### Target volume per atom of Cu3Ag3Sn2 (Pm) and the biaxial strain in the (001) plane that yields it

For Cu3Ag3Sn2 (Pm), we vary the biaxial strain in the (001) plane until the volume per atom matches 17.12 Å³ within 0.01 Å³. All runs use PBE in VASP. The available settings are limited to -1, 0, +1 and +2 %.

A first run at 0 % gives a value of 17.16 Å³.

The current value is too high. Since stretching a crystal usually gives it more volume, the next run uses −1 % and gives 17.12 Å³.

The result meets the target of 17.12 Å³ within the tolerance, so the search stops after two runs.